Determination of the biaxial strain in the (001) plane at which Nb (bcc) attains a specified basal-plane Drude plasma energy

The question considered is which biaxial strain in the (001) plane brings the basal-plane Drude plasma energy of Nb (bcc) to 9.462 eV, with a tolerance of 0.040 eV. It is answered by r2SCAN calculations in the unnamed plane-wave code. Calculations are available only at the following settings: -3, -1.5, +1.5 and +3 %.

Starting at +1.5 %, the value obtained is 9.007 eV.

This is below the target. Since one run does not show which direction to take, a second run is made at +3 %, giving 8.665 eV.

A straight line through the last two runs reaches the target at about -0.5 %. The nearest available setting is -1.5 %, which gives 9.454 eV.

The search therefore ends, having required three runs in total.